**The minimum direct gap of crystals of space group R-3m and the search for a target value**

Search over 9 crystals of space group R-3m for a minimum direct gap of 2.78 eV within 0.08 eV. Method: LDA in GPAW 26.7.0, one candidate per run. The mean atomic mass, already known, is listed for each candidate:

```
candidate  mean atomic mass (u)
SrHfN2                     73.5
RbBiS2                     89.6
AgBiS2                     95.2
KYS2                       48.0
SiSn                       73.4
SrCdO2                     58.0
KBiS2                      78.0
CsBiS2                    101.5
RbYS2                      59.6
```

Guide: for crystals of space group R-3m, earlier results show a smaller minimum direct gap mostly where the mean atomic mass is higher.

Start with CsBiS2: 1.49 eV.

Too low. Next is SiSn, whose mean atomic mass is lower (73.4 u). Result: 0.46 eV.

SiSn moves away from the target, so mean atomic mass is not the only factor. Continuing. To bring the value up, the search moves to a lower mean atomic mass. With 48.0 u, KYS2 is chosen, and it gives 2.73 eV.

So this crystal is the one sought.